**The ionisation energy of films that contain zinc and the choice of a crystal**

We now seek, among 12 films that contain zinc, a crystal with an ionisation energy of 4.988 eV, allowing 0.080 eV. The ionisation energy is obtained with PBEsol in GPAW 26.7.0 for one candidate after another. Earlier calculations give the band gap of every candidate. These values are collected in the following table.

```
candidate	crystal structure	film	band gap (eV)
Mg3Zn2CdTe6(10-10)	P31m	6.7 Å	2.28
ZnCd2Te2Se(010)	Imm2	6.6 Å	1.15
ZnCdHgTe3(11-20)	P3m1	9.0 Å	1.20
ZnP2(001)	P4_12_12	13.8 Å	1.41
ZnAlSbTe(11-20)	R3m	8.7 Å	1.16
Mg2Zn3F10(001)	–	8 Å, Mg at the surface	4.11
Zn3SeS2(11-20)	P3m1	3.9 Å	2.70
Zn2Cd2TeSe3(010)	Cm	4.2 Å	2.39
Mg3Zn2O5(001)	Immm	15.0 Å	1.33
ZnCd4Se3S2(100)	Imm2	6.2 Å	1.66
CaZnF4(010)	Cmmm	7.1 Å	4.77
Ta2ZnO6(001)	C2	17.5 Å	3.88
```

The choice is guided by what earlier results show for films that contain zinc: a larger band gap usually comes with a higher ionisation energy.

The first candidate is Mg3Zn2O5(001), whose ionisation energy comes out as 4.307 eV. This is too low, so the next candidate should have a larger band gap: Mg3Zn2CdTe6(10-10), with a band gap of 2.28 eV. It gives 5.673 eV. A linear estimate from the last two results places the target near a band gap of 1.80 eV. The closest candidate left is ZnCd4Se3S2(100), with 1.66 eV. It yields 5.751 eV. Contrary to the rule of thumb, ZnCd4Se3S2(100) lies further from the target. Evidently the band gap is not the whole story, and we continue. To bring the value down, we move to a smaller band gap and take ZnP2(001), at 1.41 eV. The calculation gives 5.036 eV. This crystal satisfies the search, which ends here after four runs.